On the band gap of crystals that contain copper and the choice of a crystal with a set value

The question is which of 12 crystals that contain copper has a band gap of 2.22 eV, within 0.07 eV. The band gap is calculated with LAK in VASP, one candidate at a time. The underlying structures are those obtained from an earlier relaxation with HSE06.

The following table lists the candidates with their previously known mean atomic masses.

| candidate | mean atomic mass (u) |
|---|---|
| CuScO2 (R-3m) | 35.12 |
| InCuO2 (R-3m) | 52.59 |
| CuInS2 (I-42d) | 60.62 |
| CuAgSb2S4 (Pmn2_1) | 67.90 |
| CuSbS2 (Pnma) | 62.36 |
| ScIn2Cu3O6 (C2/m) | 46.77 |
| AlCuSe2 (I-42d) | 62.12 |
| Cu2AgC3S3N3 (Cm) | 34.10 |
| Sc2InCu3O6 (C2/m) | 40.95 |
| CuBiS2 (I-42d) | 84.16 |
| CdCu2SiTe4 (Ama2) | 97.25 |
| CuCSN (R3m) | 30.41 |

The choice was guided by earlier results for crystals that contain copper, in which a higher mean atomic mass usually accompanied a smaller band gap.

1. The search begins with CuSbS2, which gives 1.21 eV.
2. Since the value falls short of the target, the next candidate is Cu2AgC3S3N3, whose mean atomic mass is lower at 34.10 u. Its result is 2.23 eV.

This crystal is therefore the one that was sought, and the search ended there.